# Finding the biaxial strain in the (001) plane that gives VW2 (Fmmm) the wanted Fermi velocity

The goal is a Fermi velocity of 5.723 ×10⁵ m/s for VW2 (Fmmm), with a tolerance of 0.006 ×10⁵ m/s, and the setting we vary is the biaxial strain in the (001) plane. Each run is an RPBE calculation in VASP. The set of possible runs is limited to -1.6, -0.8, 0, +0.8 and +1.6 %.

Our first setting is 0 %, and it gives 5.779 ×10⁵ m/s.

That's too high, but one run doesn't tell us which way to go, so we try −0.8 % next. It gives 5.848 ×10⁵ m/s.

Using a straight line through the two latest runs, we'd expect the target at about +0.65 %. We run the nearest setting, +0.8 %, and get 5.735 ×10⁵ m/s.

That step went the right way, but not far enough, so we go further, to +1.6 %. It gives 5.721 ×10⁵ m/s.

That is within the tolerance, so the search ends here, after four runs.

For exactly 5.723 ×10⁵ m/s, interpolation between the runs gives a setting of about +1.486 %.